The aim is to find the biaxial strain in the (001) plane at which the volume per atom of Ge4Te2SeS (Pm) equals 24.85 Å³ to within 0.05 Å³. Calculations were performed with rev-vdW-DF2 in VASP. Within this data set, the setting takes the values -2.4, -1.6, -0.8 and 0 % only.

The first run, at 0 %, gives 25.20 Å³. It is known that stretching a crystal usually gives it more volume. As the value so far is too high, the next run used -1.6 % and yielded 24.54 Å³.

A linear estimate based on the last two runs gives about -0.85 %. Of the available settings, -0.8 % is closest. It yields 24.87 Å³. This meets the target within the tolerance, so the search terminates.